Target: a formation energy of -1.773 eV/atom ± 0.090 eV/atom, among 11 crystals that contain niobium. Each formation energy is calculated individually with PBE in VASP 6.6.1. The mean atomic mass of each candidate is already known:

| candidate | mean atomic mass (u) |
|---|---|
| Li2NbBiO6 (Amm2) | 41 |
| NbMo7 (Im-3m) | 96 |
| LaNbAl2O7 (Cmcm) | 36 |
| TaNbMo2As4 (P-1) | 96 |
| Nb3WO8 (Pmmm) | 49 |
| Ta3Nb3CN5 (Pm) | 75 |
| Hf5NbN6 (P-3m1) | 89 |
| Nb6AlPt (Pm-3) | 97 |
| YNb5VSn6 (Cmm2) | 101 |
| Nb4Fe5Co3 (P6_3/mmc) | 69 |
| NbCr2WN2 (P4/nmm) | 68 |

Previous results for crystals that contain niobium show mean atomic mass and formation energy rising together in most cases, with a higher mean atomic mass usually paired with a higher formation energy. This guides the selection.

Starting with TaNbMo2As4, we obtain a formation energy of -0.383 eV/atom. The result is above the target. We move to a lower mean atomic mass and try Nb4Fe5Co3 (69 u), which gives -0.149 eV/atom. The result for Nb4Fe5Co3 moved away from the target, against the rule of thumb, so the mean atomic mass is not all that counts. Since the value is too high, we choose Li2NbBiO6, whose mean atomic mass is lower at 41 u. The result is -1.719 eV/atom. It is the crystal that was looked for, found after three runs.